I sought the biaxial strain in the (0001) plane at which the mean nearest-neighbour distance of Mg2TlHgPt2Si2 (P3m1) reaches 2.709 Å within 0.002 Å, using PBE calculations in VASP 6.6.1. Calculations can be carried out only at the following settings: 0, +0.8, +1.6 and +2.4 %.

The initial calculation at +1.6 % resulted in 2.696 Å.

The value obtained so far was too low. Since stretching a crystal usually moves its atoms apart, I chose +2.4 % as the next setting, which gave 2.709 Å. This lies within the tolerance around the target of 2.709 Å, so I ended the search after two runs.